We looked among 11 films with (11-20) faces for one whose ionisation energy came to 6.20 eV, within 0.06 eV, calculating one candidate after another with HSE06 in the unnamed plane-wave code. The structures used here had first been relaxed with PBEsol. For each candidate, the band gap was known from previous calculations. These values are collected in the following table.

```
candidate           crystal structure                    film  band gap (eV)
Cs2TiBr3Cl3(11-20)                R3m                  14.8 Å          2.922
MgZn2P2(11-20)                      –  8 Å, Zn at the surface          1.661
Cd2H2BrClO2(11-20)               P3m1                   5.5 Å          4.186
CoAgO2(11-20)                P6_3/mmc                   7.1 Å          1.806
NaAuSe(11-20)                P6_3/mmc                   8.8 Å          2.970
Zn4HgTe2Se3(11-20)                R3m                   8.3 Å          2.225
GaAgBrN(11-20)                    R3m                   6.7 Å          1.927
ScZnInO4(11-20)                   R3m                   8.5 Å          3.437
LiCuBrCl(11-20)                  P3m1                  15.5 Å          3.589
MgZnSe2(11-20)                    R3m                   8.2 Å          3.325
ZnHgSeS(11-20)                    R3m                  16.3 Å          1.731
```

The choice of candidates drew on a pattern seen earlier in films with (11-20) faces: where the band gap was larger, the ionisation energy was mostly higher as well.

MgZnSe2(11-20) was calculated first. Its ionisation energy came to 6.61 eV. That was too high, so the next candidate had a smaller band gap: Cs2TiBr3Cl3(11-20), with 2.922 eV. It gave 7.27 eV. Contrary to the rule of thumb, Cs2TiBr3Cl3(11-20) took the value further from the target. The band gap alone did not decide the outcome, and the search continued. With the result too high, the next pick was ZnHgSeS(11-20), whose band gap was smaller at 1.731 eV. It gave 6.19 eV. The match was close enough to 6.20 eV, and the search among the crystals ended with this one.